This entry records a search among 15 crystals of space group I-4 for one with a band gap of 4.55 eV, to within 0.20 eV. Candidates are calculated one after another using PBE in VASP 6.6.1.

The table below lists the mean nearest-neighbour distance of the candidates, taken from previous calculations.

| candidate | mean nearest-neighbour distance (Å) |
|---|---|
| LiIn2CuSe4 | 2.513 |
| ZrHfSi2O8 | 1.746 |
| MgHg4Te4Se | 2.777 |
| ZnCdGe2As4 | 2.509 |
| ZrHfTiGeO8 | 1.882 |
| GaPO4 | 1.597 |
| ZnGa2Se4 | 2.462 |
| Li2CdSiS4 | 2.279 |
| CdCu2GeTe4 | 2.634 |
| ZrHfSiGeSe8 | 2.474 |
| InTlCu2Se4 | 2.508 |
| ZnCdSn2Sb4 | 2.755 |
| AlGaAu2S4 | 2.351 |
| HfSi4GeN8 | 1.777 |
| BeCdSi2P4 | 2.275 |

Earlier results for crystals of space group I-4 show that those with a larger mean nearest-neighbour distance mostly have a smaller band gap. This trend guides the choice of candidates here. For ZnGa2Se4, the first candidate, the calculation gave 1.38 eV. Too low. Following the rule of thumb, ZrHfSi2O8 was chosen next for its smaller mean nearest-neighbour distance of 1.746 Å, and it gave 4.27 eV. A linear estimate from the last two results placed the target at a mean nearest-neighbour distance of about 1.677 Å. The nearest candidate left was GaPO4 (1.597 Å), which gave 4.64 eV. This identifies the crystal in question, and no further candidates were examined.